Question: at which biaxial strain in the (0001) plane does the density of states near the Fermi level of LaCo5 (P6/mmm) reach 1.46 states/eV per atom, within 0.01 states/eV per atom? Answered by calculations with PBEsol in Quantum ESPRESSO. Runs can be made only at -2, -1, 0, +1 and +2 %.

Starting at 0 %: 1.55 states/eV per atom.

The result exceeds the target. To find the direction, a second run is made at -2 %, giving 1.46 states/eV per atom.

The target is 1.46 states/eV per atom, and this result is within the tolerance. Total: two runs.